### The ionisation energy of films with (100) faces and the search for a target value

The task was to find which of 9 films with (100) faces had an ionisation energy of 4.32 eV, within 0.10 eV. The ionisation energy was calculated with PBE in VASP 6.6.1 for one candidate at a time. The crystal structures used here had been relaxed beforehand with PBEsol.

Before the search, the band gap of each candidate was collected from earlier calculations:

\begin{tabular}{lrrr}
\hline
candidate & crystal structure & film & band gap (eV) \\
\hline
Mg3H2Cl2F2(100) & – & 7 Å, F at the surface & 4.7 \\
CdSO4(100) & Pmn2\_1 & 16.3 Å & 3.0 \\
MgZn4S5(100) & I-4 & 12.8 Å & 1.7 \\
LaSbTe(100) & P4/nmm & 8.7 Å & 0.1 \\
Hf3SiO8(100) & Cmmm & 9.9 Å & 1.8 \\
Ti2CO2(100) & I-4m2 & 9.8 Å & 0.2 \\
Sc2GeS4(100) & I-4m2 & 5.2 Å & 1.0 \\
GeSnO4(100) & P-42\_1m & 9.2 Å & 1.7 \\
Si5Sn(100) & I-4m2 & 7.9 Å, H-capped & 0.8 \\
\hline
\end{tabular}

Earlier results showed a trend for films with (100) faces: those with a larger band gap mostly had a higher ionisation energy. This guided which candidate was tried. For the first candidate, CdSO4(100), the ionisation energy was 7.62 eV. The value was too high. The next candidate therefore had a smaller band gap: Ti2CO2(100), with 0.2 eV, which gave 4.34 eV. The result was within the tolerance, so this crystal was the one looked for.